Runs with LDA in CP2K 2026.2 determine at which biaxial strain in the (0001) plane the density of MgGeN2 (P3m1) comes to 4.37 g/cm³, within 0.01 g/cm³. No settings other than -1, -0.5, 0, +0.5 and +1 % are available for runs.

The first run, at +0.5 %, gives 4.41 g/cm³. The value so far is too high. Since stretching a crystal usually lowers its density, the next run uses +1 %, which gives 4.37 g/cm³. That is close enough to the target, so the search stops here.